The task is to find, among 13 crystals of space group Pmmm, a crystal with a formation energy of -0.543 eV/atom, to within 0.090 eV/atom. Each candidate is calculated separately with PBE in VASP 6.6.1. Earlier calculations give the mean nearest-neighbour distance of each candidate. The table below lists these values.

\begin{tabular}{lr}
\hline
candidate & mean nearest-neighbour distance (Å) \\
\hline
ZrHfNb2N4 & 2.23 \\
Zr2NbVSi4 & 2.65 \\
Al4NiCu2Ir & 2.56 \\
FeNiPt2 & 2.66 \\
TiNbW2O8 & 1.99 \\
Si2SnPbO8 & 1.90 \\
HfTiWMoO8 & 2.02 \\
Nb8C3N5 & 2.19 \\
BaSrTiVO6 & 2.12 \\
Cr3GaB4 & 1.96 \\
Ta2AgAu & 2.88 \\
Al3CoRu2 & 2.54 \\
GeSnO4 & 1.98 \\
\hline
\end{tabular}

In earlier results for crystals of space group Pmmm, crystals with a larger mean nearest-neighbour distance mostly show a higher formation energy. The choice of candidate follows this trend. We begin with Nb8C3N5. Its formation energy comes out as -0.882 eV/atom. That is too low, so next we pick a crystal with a larger mean nearest-neighbour distance: ZrHfNb2N4, at 2.23 Å. It gives -1.376 eV/atom. With ZrHfNb2N4 we moved away from the target, not toward it. The mean nearest-neighbour distance is a guide, not a rule, so the search continues. We are below the target, so the next crystal should have a larger mean nearest-neighbour distance. Al3CoRu2 fits, with 2.54 Å, and gives -0.632 eV/atom. This crystal meets the target of -0.543 eV/atom. The search took three runs.